The question addressed here is which of 13 crystals that contain scandium reaches a band gap of 2.022 eV, allowing a deviation of 0.100 eV. Candidates were calculated singly with revPBE in GPAW 26.7.0. Structural relaxation was carried out beforehand with PBE, and the resulting structures were used without further change.

The following table gives the previously known mean atomic mass for every candidate.

```
candidate,structure,mean atomic mass (u)
ScTa,Pmmn,113
ScInCu2O4,P-3m1,44
ScZnTlC2,P-4m2,68
ScInBiN,P3m1,96
YSc2N3,C2/m,37
Sc2InN3,Immm,41
Sc2Si2O7,C2/m,23
KScHf2O6,Amm2,54
Sc2AlGaN4,P2/m,30
ScIn3O6,R3,49
ScAlGaInO6,R3,35
Sc4Al3N7,C2/m,26
LaScAl2O6,P4/mmm,33
```

For crystals that contain scandium, earlier results indicate that the band gap is mostly smaller where the mean atomic mass is higher. The choice of candidates follows this tendency.

The first candidate is Sc2Si2O7, whose band gap comes out as 4.361 eV. The next candidate is ScZnTlC2, selected for its higher mean atomic mass of 68 u, since the previous value was too high. Its result is 0.000 eV. Linear estimate from the last two points: target at a mean atomic mass of about 47 u. Closest remaining candidate: ScIn3O6, at 49 u. Result: 2.082 eV. The result falls within the tolerance, so this crystal is the one that was looked for, and the search ends after three runs.